Goal: an effective hole mass of 0.94 mₑ, within 0.03 mₑ. Candidates: 11 crystals of space group I-4m2. Method: r2SCAN in VASP 6.6.1, one candidate per run. Geometry: relaxed with PBEsol before the calculations shown here.

Here is the minimum direct gap for each candidate, taken from earlier calculations.

```
candidate    minimum direct gap (eV)
Al2GaSb3                         1.1
Al5Sb2P3                         1.2
In2BP3                           0.5
Al2GaAsP2                        2.1
Al2BP3                           1.3
YSc2InN4                         1.2
ZrHfGe2O8                        4.9
Al3Ga4SbAs6                      1.2
Al3As2P                          2.2
RbGaH4                           4.3
Al3Ga2In2P7                      1.9
```

Among crystals of space group I-4m2, earlier results link minimum direct gap and effective hole mass: those with a larger minimum direct gap mostly have a larger effective hole mass. This helps us pick.

We calculate Al2GaAsP2 first. It gives 0.28 mₑ. Since the result is too low, we choose a crystal with a larger minimum direct gap. This is RbGaH4, at 4.3 eV. Its result is 0.96 mₑ. So the search ends with this crystal, close enough to 0.94 mₑ.